Tuning the Fermi velocity of MoB (Cmcm) by biaxial strain in the (001) plane

The question is at which biaxial strain in the (001) plane the Fermi velocity of MoB (Cmcm) reaches 5.310 ×10⁵ m/s, within 0.030 ×10⁵ m/s. I answer it with HLE17 calculations in VASP 6.6.1. The crystal structures were relaxed beforehand with r2SCAN. I can run the calculations only at the following settings: -1.6, -0.8, 0, +0.8 and +1.6 %.

At 0 %, the first calculation yields 5.383 ×10⁵ m/s. The value is above the target, and one run does not show the direction. A second run at -1.6 % gives 5.603 ×10⁵ m/s.

The linear estimate from the last two runs is about +0.53 %. The closest setting is +0.8 %. It gives 5.245 ×10⁵ m/s. Between 0 % and +0.8 % there is no further setting to try, and the target of 5.310 ×10⁵ m/s falls between their results. Neither is within the tolerance. Closest: +0.8 %, giving 5.245 ×10⁵ m/s. Linear estimate for the target: about +0.42 %.